Target: a maximum gap near the Fermi level of 4.98 eV for BaGeB2O6 (R-3), within 0.04 eV. Setting: share of B replaced by Al. Method: r2SCAN+D3(BJ) in the unnamed code. Runs can be done only at 0, 7.14, 12.5 and 25 %, and at no other settings.

The first run, at 12.5 %, gives 4.73 eV.

The value is too low so far. One run is not enough to tell which direction helps, so we try 25 % next, which gives 3.99 eV.

The last two runs, joined by a straight line, suggest about 8.3 %. At 7.14 %, the nearest setting on offer, the result is 4.89 eV.

Since the last step helped but fell short, we continue to 0 %. The result is 4.99 eV.

Close enough to 4.98 eV, so no further runs are needed.

For exactly 4.98 eV, interpolating between the runs gives a setting of about 0.71 %.

For reference, the runs described so far are collected below in the order in which they were made.

```
share replaced (%)  max. gap near the Fermi level (eV)
12.5                                              4.73
25                                                3.99
7.14                                              4.89
0                                                 4.99
```